# Sifting through crystals of the CsCl type for a given Young's modulus

Among 12 crystals of the CsCl type, the aim is one with a Young's modulus of 79.93 GPa, give or take 5.00 GPa. The Young's modulus is calculated with PET-OMat-S in UPET for one candidate after another.

Earlier calculations already give the volume per atom of each candidate, as the table shows.

| candidate | volume per atom (Å³) |
|---|---|
| CePt | 22.81 |
| TaCo | 14.56 |
| LuHg | 24.23 |
| ZnAu | 16.16 |
| AlPt | 14.76 |
| SrHg | 32.30 |
| InCo | 15.25 |
| MnZn | 13.61 |
| CaCd | 28.56 |
| GaCo | 11.98 |
| AlCo | 11.59 |
| MnCd | 18.07 |

Among crystals of the CsCl type, a larger volume per atom has mostly gone together with a lower Young's modulus in earlier results, and that pattern guides the search.

Starting with CePt, the calculation gives 32.25 GPa. To bring the value up, a crystal with a smaller volume per atom is chosen: MnCd, at 18.07 Å³. It gives 64.95 GPa. The last two points suggest, along a straight line, a volume per atom near 15.90 Å³. Among those left, ZnAu is closest at 16.16 Å³, and its result is 50.79 GPa. That result for ZnAu does not fit the rule of thumb, showing that more than volume per atom is at play. More candidates remain to be tried. Since the value is below the target, MnZn follows, its volume per atom of 13.61 Å³ being smaller. It returns 81.63 GPa. This is the crystal the search was looking for, found after four runs.